**The density as a search criterion across crystals that contain scandium**

This search covers 14 crystals that contain scandium. We seek a density of 7.238 g/cm³ within 0.200 g/cm³. Each candidate is calculated in turn with PBEsol in VASP. The known mean atomic masses of the candidates are as follows.

| candidate | structure | mean atomic mass (u) |
|---|---|---|
| Sc4CuRu3 | Im-3m | 68 |
| MgSc3C | Pm-3m | 34 |
| YScN2 | C2 | 40 |
| ScAlO3 | R3m | 24 |
| Sc3PbS4 | Pm-3m | 59 |
| ScGaTe2H2 | Pmm2 | 62 |
| LuScOs4 | P6_3mc | 163 |
| ScTiN2 | P3m1 | 30 |
| YSc2Ga4InN8 | I-4m2 | 43 |
| LiSc3Pd4 | Im-3m | 71 |
| Sc2TaVO8 | I-4 | 37 |
| ScZrC2 | R-3m | 40 |
| CsScI4 | Cmmm | 114 |
| Na4ScNbN4 | P2/m | 29 |

Earlier results for crystals that contain scandium show that a higher mean atomic mass mostly goes with a higher density. This guides the choice.

The search begins with Sc2TaVO8, which gives 5.883 g/cm³. Since this is too low, a crystal with a higher mean atomic mass is taken next: ScGaTe2H2, with a mean atomic mass of 62 u, which gives 5.848 g/cm³. For ScGaTe2H2, the value went the wrong way. The mean atomic mass alone does not decide the result. We continue. Since the value is too low, we try Sc4CuRu3. Its mean atomic mass of 68 u is higher. The result is 7.088 g/cm³. Sc4CuRu3 gives 7.088 g/cm³ and so meets the target of 7.238 g/cm³ after three runs.